### Searching crystals of four elements for a target volume per atom

This search goes through 11 crystals of four elements looking for a volume per atom of 14.754 Å³, within 0.200 Å³. We run PBE in GPAW on one candidate at a time. For guidance we have the mean atomic mass of all candidates, as follows:

| candidate | structure | mean atomic mass (u) |
|---|---|---|
| Li2Zn2AsP | R3m | 41.76 |
| Ba3ZrSn2O9 | Cmmm | 58.98 |
| AlGaInH9 | P3m1 | 18.38 |
| B4Sb2AsP | P3m1 | 49.08 |
| AlGaCO | P6_3mc | 31.18 |
| TiCdNiCu | P4mm | 70.63 |
| Ti8Al4CN3 | P2/m | 34.06 |
| Pb6Te3Se2S | C2 | 151.33 |
| MnZnCo2F8 | Pm | 32.51 |
| MgTi2PbO6 | I4mm | 42.32 |
| HfNbGe2O8 | I-4m2 | 45.39 |

We lean on earlier results for crystals of four elements, in which a higher mean atomic mass mostly goes together with a larger volume per atom.

First up is TiCdNiCu, with a volume per atom of 15.054 Å³. The result is above the target, so the next pick has a lower mean atomic mass. That is Ba3ZrSn2O9, with 58.98 u, and it gives 14.714 Å³. That matches the target of 14.754 Å³, so this crystal is our answer and the search is done.